## Screening crystals of space group P3m1 by volume per atom

Among 10 crystals of space group P3m1, one with a volume per atom of 11.3 Å³, within 0.8 Å³, is wanted. The calculations are done with PBE in VASP 6.6.1, candidate by candidate. Before the search begins, the mean atomic mass is known for every candidate. The table lists these values.

| candidate | mean atomic mass (u) |
|---|---|
| Cd4Hg2Se5S | 106 |
| AlGa3In2Sb6 | 100 |
| Zn3CdTe4 | 102 |
| Nb5MoC3N3 | 53 |
| Al2GaSb2N | 64 |
| Zn2CdTe3 | 104 |
| EuGeN2 | 63 |
| TiCrC | 37 |
| CsRbHfF6 | 57 |
| Mg3Zn3TeS5 | 46 |

Among crystals of space group P3m1, earlier results suggest that the volume per atom is mostly larger when the mean atomic mass is higher. The search makes use of this trend. The first candidate is AlGa3In2Sb6, with a volume per atom of 32.2 Å³. That is too high. Moving to a lower mean atomic mass, we take TiCrC, whose mean atomic mass is 37 u. Its result is 11.3 Å³. Since this is close enough to 11.3 Å³, we have found the crystal and stop here after two runs.